Tuning the density of NiPdIr2Si4 (Pm) by share of Si replaced by Ge

We ask at which share of Si replaced by Ge the density of NiPdIr2Si4 (Pm) reaches 10.78 g/cm³, within 0.08 g/cm³. PBEsol calculations in VASP answer this. Calculations are available only at 0, 25, 50, 75 and 100 %.

The search begins at 75 %, with a result of 11.24 g/cm³.
The value lies above the target. A second run, at 100 %, gives 11.62 g/cm³ and shows the direction.
Drawing a straight line through the last two results points to about 45 %. At the nearest setting, 50 %, the result is 10.82 g/cm³.
The result lies within the tolerance. The search ends after three runs.